Share of Cs replaced by Ba as a means of setting the lattice parameter c of Cs2Te3 (Cmc2_1)

We determine the share of Cs replaced by Ba at which the lattice parameter c of Cs2Te3 (Cmc2_1) reaches 8.4797 Å to within 0.0040 Å, using rev-vdW-DF2 calculations performed with CP2K 2026.2. In the present work, only the settings 0, 8.33, 12.5 and 25 % were accessible to calculation.

The search starts at 12.5 % and returns 8.5263 Å. Because the value is too high and one run alone does not reveal which way to proceed, a second calculation at 0 % is carried out. It returns 8.5599 Å. A linear estimate from the last two runs gives about 29.8 %. The nearest setting that can be used is 25 %, yielding 8.4772 Å. The result agrees with the target of 8.4797 Å within the tolerance, which concludes the search.